Finding the biaxial strain in the (0001) plane that gives Sc2GaInO6 (R3) a target minimum direct gap

We search for the biaxial strain in the (0001) plane at which the minimum direct gap of Sc2GaInO6 (R3) reaches 4.04 eV within 0.01 eV, computing each run with PBE in SIESTA. We first relax all structures with PBEsol and then run the calculations on them. The setup permits runs at -2.25, -1.5, -0.75 and 0 %. No intermediate or further settings enter the calculation.

The first run, at 0 %, gives 3.91 eV. The value from the first run is too low. That run used an extreme setting, so the search moves to the one side left open and tries -0.75 %. The result is 3.98 eV. A straight line through the last two runs reaches the target at about -1.39 %. The nearest available setting is -1.5 %, and it gives 4.04 eV. This is close enough to the target of 4.04 eV, and the protocol ends after three runs.

Below we list the runs described so far, one row per run, in order of execution.

| strain (%) | minimum direct gap (eV) |
|---|---|
| 0 | 3.91 |
| -0.75 | 3.98 |
| -1.5 | 4.04 |